The question here: at what biaxial strain in the (001) plane does the maximum atomic spin moment of CeCrAsS (P4/nmm) reach 2.715 μB, within 0.006 μB? We answer it with PBEsol calculations in the unnamed plane-wave code. Calculations can be done at -0.8, 0, +0.8 and +1.6 % and at no other settings.

The first run, at 0 %, gives 2.702 μB.

This lies below the target. To see which way the value moves, we run at +0.8 % as well and get 2.731 μB.

The results for the neighbouring settings 0 % and +0.8 % bracket 2.715 μB, but both fall outside the tolerance. The nearest is 0 %, at 2.702 μB. If we interpolate in a straight line, the target sits at about +0.36 %.